Finding the biaxial strain in the (0001) plane that gives Al3Ga2Sb4P (R3m) a chosen mean nearest-neighbour distance

We searched for the biaxial strain in the (0001) plane that gave Al3Ga2Sb4P (R3m) a mean nearest-neighbour distance of 2.5538 Å, within 0.0020 Å. The calculations used LDA in SIESTA. The answer had to come from runs at -1, 0, +1 and +2 %. Those were the only settings allowed.

A first run at -1 % came out at 2.5416 Å. Stretching a crystal usually moves its atoms apart. The value so far was too low, so this fixed the side to search. We ran 0 % and obtained 2.5539 Å.

The target was 2.5538 Å, and this result fell within the tolerance. The search ended. Interpolating between the runs, exactly 2.5538 Å would have been reached at about -0.01 %.